Finding the share of Ge replaced by P that gives GeSn (Pm) a chosen lattice parameter a

For GeSn (Pm), we search for the share of Ge replaced by P that gives a lattice parameter a of 6.18 Å within 0.01 Å. The calculations use PET-OMat-S in UPET 0.3.1. Only the settings 0, 6.25, 12.5 and 25 % are open to calculation.

Our first run uses 25 % and returns 5.95 Å.
A first result below the target at the outermost setting leaves only one direction open. The search therefore turns to 6.25 % and finds 6.18 Å.
This lies within the tolerance of the target, so the search ends.